The task is to find, among 12 crystals of two elements, a crystal with a band gap of 4.50 eV, within 0.20 eV. Candidates are calculated one after another with HSE12s in VASP. The crystal structures had been relaxed with r2SCAN+D3(BJ) before these calculations.

Each candidate's mean atomic mass is available beforehand and is shown in the table.

| candidate | structure | mean atomic mass (u) |
|---|---|---|
| Te2C | rutile | 89.07 |
| SO2 | Aea2 | 21.35 |
| In2Se3 | P-3m1 | 93.31 |
| As2Te3 | C2/m | 106.53 |
| Se2C | rutile | 56.65 |
| Te2S | Fmmm | 95.75 |
| AlSe | P-6m2 | 52.98 |
| SiS2 | Ibam | 30.74 |
| GaSe | P-6m2 | 74.35 |
| GaTe | NiAs type | 98.66 |
| PbO | P4/nmm | 111.60 |
| CS2 | rutile | 25.38 |

Earlier results for crystals of two elements show that those with a higher mean atomic mass mostly have a smaller band gap. This guides the choice of the next candidate. Starting with AlSe, the band gap is found to be 1.85 eV. Too low. We move to a lower mean atomic mass and take SO2, whose mean atomic mass is 21.35 u. The result is 4.38 eV. With this value the target of 4.50 eV is met within the tolerance, and this crystal is taken as the one sought.